The following runs, performed with LDA in GPAW, seek the biaxial strain in the (0001) plane that brings the minimum direct gap of WS2 (P6_3/mmc) to 1.473 eV, with a tolerance of 0.020 eV. The structural parameters on which these values rest were obtained in an earlier relaxation with PBE+D3(BJ). Calculations are available only at the following settings: 0, +1.5, +3 and +4.5 %.

A first calculation at 0 % returns 1.836 eV.

At the extreme setting used first, the value was too high. This leaves only the settings on one side to be tried. The run at +3 % gives 1.478 eV.

This value meets the target of 1.473 eV within the tolerance, which concludes the search.